The question is which pressure gives Al2GaSb2As (Imm2) a band gap of 0.903 eV, within a tolerance of 0.006 eV. Each step is a calculation with r2SCAN, carried out in VASP. Because runs can only be performed at 0, 1.5, 3, 4.5 and 6 GPa, the question comes down to choosing among these settings.

Starting at 0 GPa, the calculation returns 0.818 eV. Since the opening run was already at an extreme setting and fell short, the search could only move in one direction from there. It turned next to 1.5 GPa, which yields 0.853 eV. A straight line through the last two runs reaches the target at about 3.6 GPa. The nearest available setting is 3 GPa, which gives 0.882 eV. A linear estimate from the last two runs points to roughly 4.1 GPa, so the next run uses the nearest available setting, 4.5 GPa, and yields 0.907 eV. That falls inside the tolerance, which brings the search to a close.